# Candidates among films with (11-20) faces for a set surface energy

We want a crystal among 11 films with (11-20) faces whose surface energy is 0.875 J/m² to within 0.090 J/m². Each candidate is calculated separately with PBE in VASP 6.6.1.

Earlier calculations give the mean nearest-neighbour distance of each candidate:

| candidate | crystal structure | film | mean nearest-neighbour distance (Å) |
|---|---|---|---|
| CoRh(11-20) | R-3m | 5.3 Å | 2.480 |
| RbLaO2(11-20) | R-3m | 3.8 Å | 2.331 |
| La2LuYO6(11-20) | P3m1 | 5.7 Å | 2.187 |
| AlN(11-20) | wurtzite | 7.8 Å | 1.848 |
| TaN(11-20) | WC type | 8.7 Å | 2.163 |
| TiNbCN(11-20) | R3m | 9.3 Å | 2.088 |
| Zn2TeSe(11-20) | P3m1 | 4.2 Å | 2.453 |
| Al3GaSb4(11-20) | R3m | 6.6 Å | 2.690 |
| NaCuAs(11-20) | P6_3/mmc | 6.1 Å | 2.538 |
| MgGaInO4(11-20) | R3m | 5.1 Å | 1.963 |
| SnPb2SeS2(11-20) | P3m1 | 6.4 Å | 2.659 |

Among films with (11-20) faces, a larger mean nearest-neighbour distance has mostly gone with a lower surface energy in earlier results, and the search uses this. The first calculation, for TiNbCN(11-20), gives a surface energy of 2.721 J/m². This is too high, so the next candidate has a larger mean nearest-neighbour distance: SnPb2SeS2(11-20), at 2.659 Å. It gives 0.377 J/m². A linear estimate from the last two results places the target near a mean nearest-neighbour distance of 2.538 Å. The closest candidate left is NaCuAs(11-20), at 2.538 Å, which yields 0.765 J/m². A straight line through the two latest results reaches the target at a mean nearest-neighbour distance near 2.504 Å. CoRh(11-20) has the closest mean nearest-neighbour distance of the remaining crystals, 2.480 Å, and yields 2.204 J/m². The search ends without a match. Based on the results so far and the rule guiding the search, the wanted crystal should have a mean nearest-neighbour distance between 2.480 Å and 2.538 Å, but none of the untried candidates falls in that range. The closest result was that of NaCuAs(11-20), at 0.765 J/m².